### Selecting one of the crystals that contain tin by its minimum direct gap

Our task is to find, among 9 crystals that contain tin, a crystal whose minimum direct gap equals 2.49 eV within 0.10 eV. Calculations with LDA in GPAW 26.7.0 are carried out for one candidate at a time. The formation energy of each candidate is known from earlier calculations and is listed in the following table.

\begin{tabular}{lrr}
\hline
candidate & structure & formation energy (eV/atom) \\
\hline
Si3Ge4Sn & P-43m & 0.0546 \\
SiGeSn2O8 & I-4 & -2.1649 \\
TiSnPb2O6 & Pmm2 & -2.1577 \\
HfSnPb2O6 & P4/mmm & -2.2436 \\
SrSnS2 & P2\_1/c & -1.4426 \\
Ba4ZrSnO8 & C2/m & -3.0830 \\
SiSnC2 & P3m1 & 0.4128 \\
Ca2ZrSnO6 & Fm-3m & -3.0044 \\
BaSnS2 & P2\_1/c & -1.4176 \\
\hline
\end{tabular}

Among crystals that contain tin, a higher formation energy has mostly gone together with a smaller minimum direct gap in earlier results. We use this tendency to choose among the candidates.

The first calculation, for Si3Ge4Sn, yields a minimum direct gap of 0.23 eV. Too low a value calls for a lower formation energy. The next candidate is HfSnPb2O6, at −2.2436 eV/atom, and it yields 2.43 eV. This crystal is therefore the one sought, and the search ends here.